The pressure at which the lattice parameter b of HfSeS (C2/m) reaches 3.599 Å, within 0.004 Å, is determined from calculations with r2SCAN+rVV10 in VASP. The settings accessible to the calculations are restricted to 0, 1.5, 3, 4.5 and 6 GPa.

A first run at 0 GPa gives 3.686 Å.

The last value was found to be too high. This points to the side of 1.5 GPa, because pressure usually shortens the lattice parameters, and a value of 3.661 Å was obtained with that setting.

The change moved the result towards the target without reaching it, so the setting is advanced further to 4.5 GPa. This gives 3.619 Å.

The last two runs define a straight line that meets the target near 5.9 GPa. The closest setting that can be used is 6 GPa, which gives 3.600 Å.

This result meets the target within the tolerance. The search was accordingly concluded, four runs having been made in all.